# Matching a target elastic constant C12 within a set of crystals of space group P-4m2 that contain sulfur

Which of 11 crystals of space group P-4m2 that contain sulfur has an elastic constant C12 of 36 GPa, within 1 GPa? To find out, we calculate the elastic constant C12 for one candidate after another with Stillinger-Weber in LAMMPS 22 Jul 2025. We start from the mean nearest-neighbour distance of each candidate, which earlier calculations provide, as shown in the following table.

| candidate | mean nearest-neighbour distance (Å) |
|---|---|
| Hg4TeSeS2 | 2.590 |
| CdZnS2 | 2.402 |
| Zn2TeS | 2.456 |
| Hg4Se3S | 2.600 |
| Zn6Te5S | 2.578 |
| Zn4TeSeS2 | 2.426 |
| Hg4TeS3 | 2.573 |
| Hg6Te5S | 2.738 |
| Cd6Te5S | 2.746 |
| Hg6SeS5 | 2.546 |
| ZnHgS2 | 2.401 |

Earlier results for crystals of space group P-4m2 that contain sulfur show that those with a larger mean nearest-neighbour distance mostly have a lower elastic constant C12, and this guides which candidate to try next.

The first candidate is ZnHgS2, and its elastic constant C12 comes out as 52 GPa.

The target lies below this value. The next crystal should have a larger mean nearest-neighbour distance, and Zn6Te5S, at 2.578 Å, is chosen. Its result is 42 GPa.

Because the result is too high, we choose Hg4Se3S next, whose mean nearest-neighbour distance of 2.600 Å is larger. Its value is 36 GPa.

This crystal meets the tolerance, and the search closes after three runs.